This search determines the pressure that brings the lattice parameter a of Re (hcp) to 2.750 Å (tolerance 0.002 Å). Each run is a PET-MAD-S 1.6 calculation in UPET 0.3.1. Runs are available only at 0, 2.5, 5, 7.5 and 10 GPa.

At 0 GPa, the starting point, the result is 2.759 Å.

Because pressure usually shortens the lattice parameters, a value that is too high calls for a move toward 2.5 GPa. That run gives 2.750 Å.

The value falls inside the tolerance, and the search ends here.